For Zn3SeS2 (P3m1), the task is to tune the pressure until the volume per atom is 20.49 Å³, within 0.06 Å³. Each setting is calculated with Stillinger-Weber in LAMMPS 22 Jul 2025. We can run the calculation at 0, 1.5, 3 and 6 GPa, but not at settings between these values.

At 6 GPa, the starting point, the result is 19.71 Å³.
Our current value was too low. Physics helps here: pressure lowers the volume per atom. That fixes the side of the next setting, 3 GPa, and the run there gave 20.22 Å³.
A linear estimate from the two most recent runs gives about 1.4 GPa. The nearest available setting is 1.5 GPa, which yields 20.52 Å³.
This lies close enough to the target value of 20.49 Å³, so no further runs are needed.